At what strain along [1-100] under uniaxial stress does the transverse strain of AlCu (WC type) reach -0.398 %, within 0.070 %? Calculations with PBEsol in GPAW answer the question. Runs were possible at a fixed set of values, namely -2, -1, +1 and +2 %.

The search begins at +2 %, which gives -0.622 %.

So far the value is too low. Physics tells us that a crystal that is stretched in one direction usually shrinks across it. That points the search toward -1 %. The run there gives 0.393 %.

The last two runs define a straight line. It hits the target at roughly +1.3 %. At +1 %, the nearest setting, the value is -0.352 %.

This meets the target closely enough, and the search ends.